For Ga2InBi2Sb (P3m1), a density of 6.661 g/cm³ is wanted, with a tolerance of 0.010 g/cm³. The biaxial strain in the (0001) plane is changed from run to run, and the density is calculated each time with PET-OMAD-S in UPET. For this question, the settings at which runs can be carried out are -0.75, 0, +0.75 and +1.5 %, and no others.

First, the calculation is run at +1.5 %, giving 6.598 g/cm³. The result obtained so far is too low. This can be corrected by using the fact that stretching a crystal usually lowers its density. On that basis 0 % is chosen, giving 6.733 g/cm³.

A straight line through the last two runs reaches the target at about +0.80 %. The nearest setting available is +0.75 %, where 6.665 g/cm³ is obtained. The target is therefore met within the tolerance, and the search ends here after three runs.